# What volume per atom brings Zn (fcc) to the wanted pressure

We look for the volume per atom that brings the pressure of Zn (fcc) to -8.0 GPa, allowing a deviation of 0.4 GPa. Each run uses r2SCANh+D4 in VASP 6.6.1. Only the settings 14.259, 15.473, 15.776 and 16.08 Å³ are available for the runs, so the answer has to be one of these.

The first run, at 15.473 Å³, gives -6.2 GPa. It is known that a smaller volume means a higher pressure. Since the value so far is too high, this points the search toward 16.08 Å³, and that setting gives -8.2 GPa. That result is close enough to -8.0 GPa, and the search stops after two runs.